# Strain along [010] under uniaxial stress as a control on the density of ZrNb2MoN4 (P2/m)

We ask at which strain along [010] under uniaxial stress the density of ZrNb2MoN4 (P2/m) reaches 8.025 g/cm³, within 0.005 g/cm³, and answer this with calculations using MACE-MPA-0 in MACE. We restrict the runs to -1.6, -0.8, 0, +0.8 and +1.6 %, and no intermediate settings are computed.

We begin at +1.6 % and obtain 7.972 g/cm³.
The search now has a value that is too low. Because stretching a crystal usually lowers its density, it turns to 0 %, and this run produces 8.022 g/cm³.
With this result inside the tolerance, the search concludes.